The question was which of these 11 crystals that contain magnesium has a band gap of 0.64 eV, give or take 0.10 eV. I ran the candidates one by one with WC in FLEUR MaX-R8.1. Before these runs, the structures were relaxed with a different method, r2SCAN. For guidance I used the mean atomic mass, which is known for all of them:

| candidate | mean atomic mass (u) |
|---|---|
| Mg4SiSnO8 (F-43m) | 26.6 |
| MgHgTeSe (R3m) | 107.9 |
| Mg2TeSe (I-42d) | 63.8 |
| MgZn2 (cubic Laves) | 51.7 |
| Lu3MgO (Pm-3m) | 113.0 |
| MgTiZnSnO6 (R3) | 35.2 |
| MgCdTeSe (Pmm2) | 85.8 |
| MgTiO3 (cubic perovskite) | 24.0 |
| MgAl2C2 (P-3m1) | 20.5 |
| MgAl2O4 (spinel) | 20.3 |
| MgZnCd2Te4 (Pm) | 103.1 |

For crystals that contain magnesium, earlier results show a clear trend. A higher mean atomic mass usually means a smaller band gap. So I picked candidates with that in mind. The first candidate was MgAl2O4. Its band gap came out at 5.32 eV. That is too high, so I picked a crystal with a higher mean atomic mass: Lu3MgO, at 113.0 u. It gave 0.00 eV. A straight line through the last two results puts the target at a mean atomic mass of about 101.8 u. Of those left, MgZnCd2Te4 comes nearest, at 103.1 u. It gave 0.94 eV. A straight line through the two latest results hits the target at a mean atomic mass of about 106.3 u. The best match left is MgHgTeSe, at 107.9 u, and it gave 0.00 eV. The search came up empty after four runs. For a target of 0.64 eV, the results and the search rule say the mean atomic mass should lie between 103.1 u and 107.9 u. No untried candidate does. MgZnCd2Te4 was the closest, at 0.94 eV.